Which of the crystals of three elements has the required maximum zone-centre phonon frequency without LO shift

Target: a maximum zone-centre phonon frequency without LO shift of 892 cm⁻¹, within 30 cm⁻¹, among 17 crystals of three elements. Candidates were calculated one by one with MACE-MPA-0+D3(BJ) in MACE 0.3.16. The mean nearest-neighbour distance of each candidate is already known from earlier calculations:

| candidate | mean nearest-neighbour distance (Å) |
|---|---|
| AgAsBr4 (C2/m) | 2.70 |
| Hf2GeO6 (C222) | 1.83 |
| W3MoTe8 (Pmm2) | 2.71 |
| MgHfO3 (R32) | 2.05 |
| TiSiO4 (F-43m) | 1.65 |
| Y3Sc4N7 (R-3m) | 2.31 |
| In3AsP2 (I-4m2) | 2.58 |
| BaTiO3 (cubic perovskite) | 2.17 |
| ZrSn3S8 (C2/m) | 2.57 |
| LiCoO2 (R-3m) | 1.99 |
| Al2InAs3 (C222) | 2.49 |
| Li2GeS3 (Cmc2_1) | 2.26 |
| Ba2SI2 (Ibam) | 3.17 |
| ZrGeO4 (P-4m2) | 1.96 |
| Li2MgO2 (P-3m1) | 1.97 |
| Mg3BeO4 (P3m1) | 1.84 |
| In2SeS (P-6m2) | 2.60 |

Earlier results for crystals of three elements suggest that the maximum zone-centre phonon frequency without LO shift is mostly lower where the mean nearest-neighbour distance is larger, and the search uses this as a guide. Starting with ZrSn3S8, we obtain 340 cm⁻¹. The value is too low, so the next candidate, TiSiO4, has a smaller mean nearest-neighbour distance (1.65 Å). It yields 1019 cm⁻¹. The last two results, taken on a straight line, point to a mean nearest-neighbour distance near 1.82 Å. Next is Hf2GeO6, closest at 1.83 Å. It gives 904 cm⁻¹. This is the crystal sought, so the search ends here.